Screening films that contain cadmium for a target ionisation energy

This workflow searches 11 films that contain cadmium for an ionisation energy of 5.80 eV, accepting results within 0.04 eV. Each candidate is calculated in turn with LDA in CP2K.

Values of band gap from earlier calculations are available for all candidates:

| candidate | crystal structure | film | band gap (eV) |
|---|---|---|---|
| CdGeTe2(11-20) | – | 8 Å, Cd at the surface | 0.589 |
| Cd2SeS(110) | P4/mmm | 5.5 Å | 0.503 |
| ZnCdTe2(11-20) | P3m1 | 4.4 Å | 2.642 |
| CdSiN2(010) | Pna2_1 | 16.7 Å | 1.645 |
| MgZn2CdO4(11-20) | P3m1 | 4.9 Å | 1.572 |
| CdSe(10-10) | – | 11 Å, Se at the surface | 1.096 |
| CdS(10-10) | NiAs type | 6.6 Å | 0.805 |
| CdGeO3(11-20) | R-3c | 5.3 Å | 1.281 |
| CdHgSeS(11-20) | R3m | 8.4 Å | 0.987 |
| CdGeAs2(110) | I-42d | 12.6 Å | 0.616 |
| Zn5Cd3Sn2O10(11-20) | – | 8 Å, Sn at the surface | 1.342 |

In earlier results for films that contain cadmium, crystals whose band gap is larger mostly have an ionisation energy that is higher as well. This trend steers the search. The calculation for CdHgSeS(11-20), the first candidate, yields an ionisation energy of 5.65 eV. As the value falls short of the target, a crystal with a larger band gap is chosen next. This is CdGeO3(11-20), at 1.281 eV, and the result is 6.50 eV. From the last two results, a linear estimate places the target at about 1.039 eV in band gap. Among those left, CdSe(10-10) is nearest, with 1.096 eV, and returns 5.80 eV. The value is close enough to 5.80 eV, so this is the crystal required.